Protocol: the pressure needed for a target lattice parameter c of Re3B (Cmcm)

The question is at which pressure the lattice parameter c of Re3B (Cmcm) reaches 7.318 Å, within 0.003 Å. I answer it with PET-OMat-S calculations in UPET. The protocol allows runs at 0, 3, 6 and 9 GPa and at no other settings.

Run 1 is at 9 GPa. It gives 7.277 Å.
The last run left the value too low. Given that pressure usually shortens the lattice parameters, the next setting should be 6 GPa. With it I get 7.297 Å.
A straight line through the last two runs reaches the target at about 2.8 GPa. The nearest available setting is 3 GPa, which gives 7.318 Å.
That meets the target of 7.318 Å within the tolerance, and the search ends after three runs.

I list the complete sequence of runs below, in the order in which I performed them.

| pressure (GPa) | c (Å) |
|---|---|
| 9 | 7.277 |
| 6 | 7.297 |
| 3 | 7.318 |